The volume per atom of Nd2NiO4 (I4/mmm) is to be brought to 13.217 Å³ (tolerance 0.040 Å³) by varying the pressure. Each run uses rigid-ion Morse in LAMMPS. Only the following settings are open for runs: 0, 3, 6 and 9 GPa.

First run at 0 GPa: 13.517 Å³.

Value too high at this point. Because pressure lowers the volume per atom, the correction points toward 6 GPa. Run at 6 GPa: 12.951 Å³.

The last two runs, joined by a straight line, put the target near 3.2 GPa. At 3 GPa, the nearest setting, the result is 13.216 Å³.

The target was 13.217 Å³, and this result is within tolerance. Done.